### Which pressure puts the lattice parameter c of Nb3VN4 (R-3m) where I want it

I am searching for the pressure that brings the lattice parameter c of Nb3VN4 (R-3m) to 30.20 Å, within 0.02 Å. Each run is a PET-OMat-S calculation in UPET. I can only run the calculations at 0, 5, 10 and 15 GPa.

First setting tried: 0 GPa. Result: 30.68 Å. The current value is too high, and pressure usually shortens the lattice parameters. That points me to 10 GPa, which came out at 30.36 Å. The last two runs, joined by a straight line, point to about 15.0 GPa. The closest I can take is 15 GPa, which gives 30.19 Å. This is within tolerance, so the search ends after three runs.